Which of 13 crystals that contain bismuth has a volume per atom of 11.031 Å³, within 0.800 Å³? Candidates are calculated one after another with PET-OMat-S in UPET.

Known values of mean atomic mass for all candidates are listed below.

```
candidate    structure  mean atomic mass (u)
Cs3BiSbCl9        P3m1                 74.89
SmBi         rock salt                179.67
Sr2TaBiO6         Pmm2                 66.12
AlBiO3             R3m                 56.79
TaPb2BiO6         Pmm2                 90.03
TaBi2SbO10        P4mm                 62.90
NiAuSnBi          P3m1                145.84
In3TlBi2Sb2         Cm                151.29
Cu2AgBi          F-43m                110.99
Ni2BiAsP2         P2_1                 77.21
LaBi2             Cmce                185.62
Ga3BiSbP          P3m1                 95.15
SrCaMn2Bi4        P4mm                134.19
```

In earlier results for crystals that contain bismuth, crystals whose mean atomic mass is higher mostly had a larger volume per atom. The search follows this rule within the family.

The first candidate is Cu2AgBi, with a volume per atom of 18.153 Å³.

Since the result exceeds the target, Cs3BiSbCl9 follows, its mean atomic mass being lower at 74.89 u. The result is 36.701 Å³.

The rule of thumb fails for Cs3BiSbCl9, whose result moved away from the target. The search continues with this in mind, as mean atomic mass is not all that matters. With the result too high, AlBiO3 is chosen for its lower mean atomic mass of 56.79 u. It returns 11.502 Å³.

Here the crystal that was looked for is found, and no further candidates are needed.